# A hunt through crystals of space group C222 for a target formation energy

Here the goal is a formation energy of -2.86 eV/atom, to within 0.10 eV/atom, and the candidates are 12 crystals of space group C222. Using PBEsol in Quantum ESPRESSO, we calculate them one at a time.

Earlier calculations already give the volume per atom of each candidate, as listed below.

| candidate | volume per atom (Å³) |
|---|---|
| AuPdSn8 | 24.121 |
| HfTiV2O8 | 11.576 |
| Ti3WO8 | 11.642 |
| La4Te2SO3 | 23.451 |
| Ge2BiSb3S8 | 22.869 |
| Al4Cu2AsPSe4 | 21.375 |
| In4Cu2AsPSe4 | 24.919 |
| AgAuPb8 | 28.202 |
| Ga4Cu2AsPSe4 | 21.424 |
| Zr2HfTiO8 | 13.332 |
| GaIn2Bi3 | 28.006 |
| Cs3Zr3CuAu2N6 | 20.597 |

Past results for crystals of space group C222 point the way, since a larger volume per atom in these crystals has mostly come with a higher formation energy.

Our first calculation, for GaIn2Bi3, gives 0.02 eV/atom. That is too high, so the next pick has a smaller volume per atom: Ti3WO8, at 11.642 Å³. It gives -2.80 eV/atom. That settles it: this crystal is the one we were after.